Here I look among 10 crystals that contain silicon for one with a minimum direct gap of 3.1 eV within 0.1 eV, calculating each candidate in turn with rVV10 in Quantum ESPRESSO 7.5. I took the crystal structures from earlier relaxations with PBE. Known in advance is the mean atomic mass of each candidate, as follows.

| candidate | mean atomic mass (u) |
|---|---|
| SiGeO4 (P2_1) | 27.45 |
| Si3Ge (R3m) | 39.22 |
| ZnSiN2 (P3m1) | 30.37 |
| GeSiC2 (R3m) | 31.18 |
| Si3GeO8 (C2) | 23.74 |
| Ge2SiN4 (P2_1/m) | 32.77 |
| Si3Sn (R3m) | 50.74 |
| SiGe (P6_3mc) | 50.36 |
| ZrSi4GeN8 (Pm) | 27.73 |
| Si2GeN4 (Cc) | 26.40 |

Among crystals that contain silicon, a higher mean atomic mass has mostly gone with a smaller minimum direct gap in earlier results, and this guides my choice.

The first candidate is Ge2SiN4. Its minimum direct gap is 2.6 eV. Since that falls short, I pick ZnSiN2, with the lower mean atomic mass of 30.37 u. Its result is 0.6 eV. Contrary to the rule of thumb, ZnSiN2 brings me further from the target. I note that the mean atomic mass is not all that counts and carry on. Since that falls short, I pick Si3GeO8, with the lower mean atomic mass of 23.74 u. Its result is 4.4 eV. A straight line through the last two results puts the target at a mean atomic mass of about 26.01 u. Of the crystals left, Si2GeN4 comes nearest (26.40 u), and it gives 3.1 eV. That matches the target of 3.1 eV within the tolerance, so I stop here.